## Finding the strain along [0001] under uniaxial stress that gives W2Mo2Te5Se3 (P3m1) a chosen uniaxial stress

Goal of this search: a uniaxial stress of −1.1 GPa for W2Mo2Te5Se3 (P3m1), with a tolerance of 0.1 GPa. The setting varied is strain along [0001] under uniaxial stress. Calculations use rev-vdW-DF2 in VASP 6.6.1. Only a limited set of settings is available. It consists of -2, -1, +1 and +2 %.

The search begins at +1 %, with a result of 0.4 GPa. Our value is too high. Because more stretching needs more tensile stress, the search moves toward −1 %. That run gives −0.5 GPa. Next comes a linear estimate. The last two runs point to about −2.3 %. At −2 %, the closest setting, the result is −1.1 GPa. This is within the tolerance. The search ends.